We search among 8 sheets that contain tellurium for one whose ionisation energy equals 4.91 eV to within 0.02 eV. Each candidate is calculated in turn, using vdW-DF-C09 in SIESTA.

The table below lists, for each candidate, the mean nearest-neighbour distance obtained in earlier calculations.

```
candidate          form  mean nearest-neighbour distance (Å)
SnBi2Te4   single layer                               3.1072
BiSbTe3        2 layers                               3.0646
GeBi2Te4       2 layers                               3.0450
Bi2Te3     single layer                               3.1051
GeTe       single layer                               2.7533
MoTe2          2 layers                               2.7405
PbBi2Te4   single layer                               3.1340
SrBi2Te4   single layer                               3.1575
```

Earlier results for sheets that contain tellurium show that those with a larger mean nearest-neighbour distance mostly have a higher ionisation energy as well. This trend guides the choice of which candidate to try next.

Our first calculation is for PbBi2Te4, and it returns an ionisation energy of 5.44 eV.

Because the last value is too high, the next candidate should have a smaller mean nearest-neighbour distance. BiSbTe3, at 3.0646 Å, is chosen and yields 4.91 eV.

For BiSbTe3 we obtain 4.91 eV, close enough to 4.91 eV, so the search is complete after two runs.